Among 9 crystals of space group P3m1 that contain selenium, the search looks for a formation energy of -0.21 eV/atom, within 0.03 eV/atom. Each candidate is calculated in turn with PET-OMat-S+D3(BJ) in UPET. Known mean atomic masses of the candidates:

| candidate | mean atomic mass (u) |
|---|---|
| BaBeSe2 | 76.07 |
| SnSeS | 76.58 |
| Ga3InSe3S | 74.12 |
| Ga8TeSe7 | 77.39 |
| Cd3Te2Se | 111.90 |
| Bi2TeSe | 156.13 |
| Mg3HgSeS3 | 56.08 |
| Bi3Te2Se | 160.19 |
| CaZn2SeS2 | 52.32 |

The choice is guided by earlier results for crystals of space group P3m1 that contain selenium: where the mean atomic mass is higher, the formation energy is mostly higher as well. The search starts with Mg3HgSeS3, which gives -1.10 eV/atom. Below the target. A higher mean atomic mass is tried with Bi3Te2Se (160.19 u), which gives -0.22 eV/atom. This crystal is the one looked for, found after two runs.